# Pressure needed for a given lattice parameter c in GaInTe2 (I4/mcm)

Calculations with r2SCAN+rVV10, run in the unnamed plane-wave code, were used to find the pressure that brings the lattice parameter c of GaInTe2 (I4/mcm) to 6.66 Å, allowing a deviation of 0.01 Å. For this question the available runs cover 0, 1, 2 and 4 GPa only.

Starting at 1 GPa, the calculation gives 6.70 Å. Given that pressure usually shortens the lattice parameters, a result that is too high calls for a move toward 2 GPa. The run there gives 6.66 Å. The search ends here, since 6.66 Å at 2 GPa is within the tolerance. It took two runs.